# Finding the biaxial strain in the (110) plane that gives AuPt (P4/mmm) its target density

We want the biaxial strain in the (110) plane at which the density of AuPt (P4/mmm) comes to 20.50 g/cm³, give or take 0.01 g/cm³. Calculations with PET-OMAD-S in UPET 0.3.1 should tell us. We can run the calculations at -1, -0.5, 0, +0.5 and +1 % and at no other settings.

We start at +0.5 % and get 20.46 g/cm³. So far the result is too low. We know that stretching a crystal usually lowers its density, so that points to 0 % as the next setting. It gives 20.50 g/cm³. That is inside the tolerance, so the search stops here after two runs.